Among 9 crystals that contain nickel, we look for one with a maximum atomic spin moment within 0.100 μB of 0.876 μB. Calculations with vdW-DF in SIESTA are run for one candidate at a time. Before these calculations, the structures had been relaxed with PBE.

For each candidate the density of states near the Fermi level is already known from earlier calculations:

| candidate | structure | DOS within 0.2 eV of the Fermi level (states/eV per atom) |
|---|---|---|
| FeNi2Pt | P4mm | 1.169 |
| FeNi | P4/nmm | 0.864 |
| CoNi2Pt | P4mm | 1.323 |
| Ni2PdPt | P4mm | 1.407 |
| CoNi2Pd | P-6m2 | 1.272 |
| Mn3CoNi4 | Cmmm | 0.846 |
| CrNi3 | R-3m | 1.561 |
| FeCoNi | P2/m | 0.823 |
| MnNi | P4/mmm | 0.739 |

In crystals that contain nickel, as earlier results show, the maximum atomic spin moment is mostly smaller where the density of states near the Fermi level is higher. This points to which candidate to take. For the first candidate, MnNi, the calculation gives 3.599 μB. Since the value is too high, we choose CrNi3, whose density of states near the Fermi level is higher, at 1.561 states/eV per atom. Its result is 0.330 μB. A straight line through the last two results puts the target at a density of states near the Fermi level of about 1.424 states/eV per atom. Among the remaining candidates, Ni2PdPt comes nearest, with 1.407 states/eV per atom, and gives 0.743 μB. The linear estimate from the last two results is a density of states near the Fermi level of about 1.357 states/eV per atom. Of the crystals left, CoNi2Pt, at 1.323 states/eV per atom, is nearest, and it gives 1.757 μB. We can now state the result of the search. Based on what has been computed and on the rule that directed the choices, the density of states near the Fermi level we are looking for lies between 1.323 states/eV per atom and 1.407 states/eV per atom. No untried candidate falls within these limits. The closest result remains that of Ni2PdPt, at 0.743 μB.